The aim of this search is to find the strain along [0001] under uniaxial stress at which the uniaxial stress of CdS (wurtzite) reaches 0.758 GPa, within 0.200 GPa. Each setting is checked by a calculation with PBEsol in ABINIT. Calculations are limited to a fixed set of settings, namely -2.4, -1.2, +1.2 and +2.4 %.

Starting at −2.4 %, the workflow obtains −1.510 GPa. The latest result is too low. The next setting is taken from the side indicated by the fact that more stretching needs more tensile stress, so the search proceeds to +1.2 %, where the value is 0.803 GPa. This result lies within the tolerance around the target of 0.758 GPa, so the search stops here after two runs. The runs, when interpolated, put the setting for exactly 0.758 GPa at roughly +1.13 %.